Search over strain along [0001] under uniaxial stress for a chosen mean nearest-neighbour distance in Ga2AsP (R3m)

The question is which strain along [0001] under uniaxial stress gives Ga2AsP (R3m) a mean nearest-neighbour distance of 2.424 Å, within 0.002 Å. It is answered by calculations with PBE, carried out in VASP 6.6.1. Calculations are available only at the following settings: -1.5, 0, +1.5 and +3 %.

Starting at 0 %, the result is 2.411 Å. Because stretching a crystal usually moves its atoms apart, a value that is too low points the search towards +1.5 %, where the result is 2.423 Å. The result agrees with the target of 2.424 Å within the tolerance, so the search stops here.